### Screening of crystals that contain nitrogen by band gap

Which of 17 crystals that contain nitrogen has a band gap of 1.815 eV, within 0.100 eV? The band gap is calculated with r2SCAN in VASP for one candidate at a time. The structures were taken from an earlier relaxation with PBEsol.

The following table gives the known mean atomic mass of every candidate.

\begin{tabular}{lr}
\hline
candidate & mean atomic mass (u) \\
\hline
Nb4CN3 (P-3m1) & 53.2 \\
Y6ScGaN8 (C2/m) & 47.5 \\
Sc2Al2InN5 (Imm2) & 32.9 \\
Al2GaBN4 (I-42m) & 23.8 \\
Sc2InN3 (P-3m1) & 41.1 \\
Al6SbN5 (P3m1) & 29.5 \\
Sc2Al3GaN6 (Cm) & 27.1 \\
Si3Pb3N8 (P-6) & 58.4 \\
TaNb2N3 (P-3m1) & 68.1 \\
GaIn2As2N (P3m1) & 77.2 \\
Ga5InAs5N (P3m1) & 71.0 \\
Ga2PN (R-3m) & 46.1 \\
YSc4InN6 (P4mm) & 39.0 \\
TiMoN2 (P4/mmm) & 43.0 \\
ScAl2GaN4 (P-42m) & 28.1 \\
Ga2InN3 (C222\_1) & 49.4 \\
CaSbCN (R3m) & 47.0 \\
\hline
\end{tabular}

For crystals that contain nitrogen, earlier results indicate that the mean atomic mass and the band gap mostly move in opposite directions: a higher mean atomic mass tends to accompany a smaller value of band gap. The choice of candidates follows this.

For Al2GaBN4, the first candidate, the calculation gives 3.619 eV. Because the result is too high, Y6ScGaN8 is calculated next. Its mean atomic mass of 47.5 u is higher, and it yields 0.737 eV. A straight line through the previous two results reaches the target at a mean atomic mass of about 38.6 u. Calculating YSc4InN6, the closest remaining candidate at 39.0 u, gives 0.520 eV. Contrary to the rule of thumb, YSc4InN6 lies further from the target than the previous candidate. Other factors besides the mean atomic mass evidently matter, and the search goes on. To raise the value, the next candidate is Sc2Al3GaN6, with a lower mean atomic mass of 27.1 u. Its result is 1.935 eV. A linear estimate from the last two results puts the target near a mean atomic mass of 28.1 u. The nearest remaining candidate is ScAl2GaN4 (28.1 u), which yields 3.518 eV. The calculation for ScAl2GaN4 did not bring the result closer to the target, which shows that factors other than the mean atomic mass play a part. The search goes on. Because the result is too high, Sc2Al2InN5 is calculated next. Its mean atomic mass of 32.9 u is higher, and it yields 1.819 eV. This crystal matches the target 1.815 eV, so the search stops here after six runs.